The question was at which biaxial strain in the (0001) plane the mean nearest-neighbour distance of Cd3Hg2Se2S3 (R3m) came to 2.5986 Å, within 0.0006 Å. This was answered by PBE calculations in VASP. Settings available for the runs: -1.5, -1, -0.5 and 0 %. Nothing in between could be run.

First run at -1 %: 2.5947 Å. So far the result was too low. It is known that stretching a crystal usually moves its atoms apart. On that basis -0.5 % was chosen next. It gave 2.5986 Å. The search ended here, since the result was inside the tolerance. Total: two runs.